The search concerns 10 crystals of space group P-6m2 that contain germanium, of which one with a Fermi velocity of 4.7 ×10⁵ m/s (within 0.1 ×10⁵ m/s) is wanted. Each Fermi velocity is calculated separately with PBE in VASP 6.6.1.

The table below lists the mean nearest-neighbour distance of the candidates as known from earlier calculations.

| candidate | mean nearest-neighbour distance (Å) |
|---|---|
| ZrGeN2 | 2.306 |
| NdGaGe | 2.735 |
| LaCdGe | 2.890 |
| LaAlGe | 2.771 |
| BaAlGe | 2.893 |
| TiMoGe2 | 2.652 |
| LaGePb | 3.054 |
| Cr2GeP | 2.347 |
| LaGaGe | 2.776 |
| GdGaGe | 2.708 |

The choice is guided by earlier results for crystals of space group P-6m2 that contain germanium, in which those with a larger mean nearest-neighbour distance mostly have a higher Fermi velocity.

1. The first candidate is ZrGeN2, for which a Fermi velocity of 2.5 ×10⁵ m/s is obtained.
2. This is too low, so a crystal with a larger mean nearest-neighbour distance is taken next: LaGaGe, with 2.776 Å. It gives 4.2 ×10⁵ m/s.
3. A mean nearest-neighbour distance of about 2.914 Å is estimated for the target by a straight line through the last two points. BaAlGe, with 2.893 Å, comes nearest and yields 4.5 ×10⁵ m/s.
4. The result falls short of the target, and a candidate with a larger mean nearest-neighbour distance is therefore chosen, namely LaGePb (3.054 Å). It yields 5.3 ×10⁵ m/s.

The search ends without a match. The mean nearest-neighbour distance of the wanted crystal is placed between 2.893 Å and 3.054 Å by the results so far and by the rule that guided the search. None of the candidates not yet tried lies in that range. Closest was BaAlGe, at 4.5 ×10⁵ m/s.